The minimum optical phonon frequency of Cu2O (Pn-3m) is to be brought to 29.8 cm⁻¹, within 0.8 cm⁻¹, by choosing the strain along [111] under uniaxial stress. Calculations use PBE+D3 in CP2K. Only the settings -1.5, 0, +1.5 and +3 % are available for calculation.

The search starts at 0 %, which gives 27.7 cm⁻¹. Too low a value results. A second run at +1.5 % is made to find the direction and gives 29.7 cm⁻¹. This is within the tolerance. The search is complete.